Among 11 crystals that contain hafnium, we want one whose bulk modulus is 184.45 GPa, within 3.00 GPa. The bulk modulus comes from PBEsol calculations in VASP, one crystal at a time. We already know the volume per atom of every candidate from earlier calculations:

| candidate | structure | volume per atom (Å³) |
|---|---|---|
| HfGeN2O | I4mm | 15.15 |
| Hf3VN4 | P4/mmm | 10.80 |
| ZrHfGe2O8 | Cm | 12.64 |
| Hf2NiRu | P4/mmm | 15.96 |
| HfMo2 | cubic Laves | 17.51 |
| HfNbSi | Ima2 | 16.95 |
| HfPt2 | I4/mmm | 16.78 |
| ZrHfSi2S2 | Imma | 16.38 |
| Hf5GeN8 | F-43m | 12.47 |
| ZrHfSi2O8 | I-4m2 | 10.81 |
| MgHf2B6 | R-3m | 9.69 |

For crystals that contain hafnium, earlier results show that a larger volume per atom mostly goes with a lower bulk modulus. We use this to pick the next candidate.

The search begins with ZrHfSi2O8, which gives 227.78 GPa.

The result is too high. Next comes a crystal with a larger volume per atom. We take Hf5GeN8 (12.47 Å³) and get 227.71 GPa.

The value is above the target. So the next crystal should have a larger volume per atom. HfGeN2O has 15.15 Å³, and it gives 149.93 GPa.

The result is too low. Next comes a crystal with a smaller volume per atom. We take ZrHfGe2O8 (12.64 Å³) and get 183.41 GPa.

The search ends here, after four runs. This is the crystal we looked for.